The search covers 10 crystals of space group P-6m2, looking for a transverse speed of sound of 3.147 km/s within 0.090 km/s, and each candidate is calculated individually with PET-OMAD-S in UPET 0.3.1. From earlier calculations, the mean nearest-neighbour distance of each candidate is already known:

```
candidate,mean nearest-neighbour distance (Å)
TiNbAlC,2.30
VWN2,2.11
HfVN2,2.12
HfGaHg,2.76
NbIr6Mo,2.71
CuRh3,2.63
Pd2TeSe,2.70
Ta3MoN4,2.20
TiMoSi2,2.56
Nb4SeS3,2.51
```

Among crystals of space group P-6m2, earlier results indicate that a larger mean nearest-neighbour distance usually goes with a lower transverse speed of sound. That trend is used to guide the search.

For the first candidate, Ta3MoN4, the calculated transverse speed of sound is 3.722 km/s.

That is too high, so the next candidate should have a mean nearest-neighbour distance that is larger: TiNbAlC, with 2.30 Å. It gives 4.430 km/s.

For TiNbAlC the value went the wrong way despite the rule of thumb, which shows that the mean nearest-neighbour distance alone does not decide the outcome. Even so, the search goes on. Being too high, this calls for a candidate with a mean nearest-neighbour distance that is larger. Pd2TeSe, at 2.70 Å, gives 1.244 km/s.

A linear estimate from the last two results points to a mean nearest-neighbour distance of roughly 2.46 Å. The nearest remaining crystal is Nb4SeS3 (2.51 Å), and its result is 3.176 km/s.

That matches the target of 3.147 km/s, and the search ends after four runs.